This page records a search among 10 films with (11-20) faces for an electron affinity of 4.304 eV (tolerance 0.050 eV). Each candidate was calculated individually with LAK as implemented in VASP 6.6.1. The geometries were taken from an earlier relaxation performed with PBE.

The table below gives, for each candidate, the band gap obtained in earlier calculations.

| candidate | crystal structure | film | band gap (eV) |
|---|---|---|---|
| Al5AsP4(11-20) | R3m | 7.9 Å | 1.93 |
| SnPbTeSe(11-20) | R3m | 8.9 Å | 1.13 |
| Mg2ZnCdO4(11-20) | R3m | 7.8 Å | 1.68 |
| Ga3SbAs2(11-20) | P3m1 | 8.4 Å | 1.24 |
| ScAl2InN4(11-20) | R-3m | 6.2 Å | 0.38 |
| MgCdS2(11-20) | P3m1 | 8.2 Å | 3.14 |
| NaBiSeS(11-20) | R3m | 8.3 Å | 2.10 |
| MgSiN2(11-20) | P3m1 | 9.3 Å | 2.18 |
| Mg4CdSe5(11-20) | R3m | 8.5 Å | 2.93 |
| AlB3N4(11-20) | P3m1 | 6.8 Å | 2.63 |

Earlier results for films with (11-20) faces show that those with a larger band gap mostly have a smaller electron affinity. This tendency guides the choice of the next candidate. A first calculation on AlB3N4(11-20) yields 2.949 eV. As the result falls short of the target, the search moves to a smaller band gap. The next candidate, SnPbTeSe(11-20) (1.13 eV), yields 3.606 eV. The value lies below the target. ScAl2InN4(11-20), whose band gap is smaller at 0.38 eV, is therefore calculated next and gives 4.315 eV. Since the value is within the tolerance, this crystal is identified as the one sought, and no further candidates need to be examined.